Here we look for a crystal with an effective hole mass of 2.110 mₑ, within 0.070 mₑ, among 9 crystals of four elements. One candidate at a time is calculated with PBE+D3(BJ) using Quantum ESPRESSO 7.5. These calculations start from structures that had already been relaxed with PBEsol. Before we start, let's look at the band gap of each candidate, as found in earlier calculations.

| candidate | structure | band gap (eV) |
|---|---|---|
| Cs2NaGaCl6 | R-3m | 3.3 |
| Al4SbAs2P | Pm | 0.8 |
| Al2GaInO6 | R3 | 3.3 |
| MgCd3Se2S2 | P3m1 | 0.9 |
| Sr6SbPN2 | P4/mmm | 0.3 |
| AlGaSbAs | R3m | 0.4 |
| Al2GaSbP2 | Imm2 | 0.8 |
| AlGa4In2P7 | Imm2 | 1.4 |
| Al2GaP2N | Imm2 | 0.8 |

Among crystals of four elements, those with a larger band gap have mostly shown a larger effective hole mass in earlier results. That rule guides the choice here.

To start, we calculate Sr6SbPN2 and obtain 0.246 mₑ. This is too low, so a crystal with a larger band gap is taken next: Cs2NaGaCl6, with 3.3 eV. It gives 2.079 mₑ. Here we have found the crystal we wanted, after two runs.